**Setting the strain along [1-100] under uniaxial stress for a target phonon-limited hole mobility at 300 K in LiScS2 (R-3m)**

At which strain along [1-100] under uniaxial stress does the phonon-limited hole mobility at 300 K of LiScS2 (R-3m) reach 28.1 cm²/(V s), to within 0.4 cm²/(V s)? Calculations with PBEsol in Quantum ESPRESSO answer the question. The mobility also draws on other calculations: HSE06 bands from VASP, and GGA electron–phonon couplings from Quantum ESPRESSO. The available runs cover 0, +0.75, +1.5 and +2.25 % and nothing in between.

The first run, at +0.75 %, gives 33.6 cm²/(V s). To see which way the value moves after a first result that is too high, we add a run at +2.25 % and obtain 27.9 cm²/(V s).

The run at +2.25 % gives 27.9 cm²/(V s), close enough to 28.1 cm²/(V s), and the search ends after two runs. An interpolation between the runs places exactly 28.1 cm²/(V s) near +2.197 %.